Here's a search for the pressure at which N (Immm) has an energy of the first bright exciton of 7.38 eV (tolerance 0.01 eV). All runs are HSE06+BSE, done in VASP 6.6.1. For the geometries, I used structures that had already been relaxed with HSE06+D3, a different method. Keep in mind that runs are only possible at 0, 1.5, 3 and 6 GPa, so the answer has to be one of those settings.

Starting at 3 GPa, the result is 7.45 eV. That's too high, and from one run there's no telling which way to go, so the second run is at 6 GPa. It gives 7.38 eV. That's within the tolerance, so the search is done.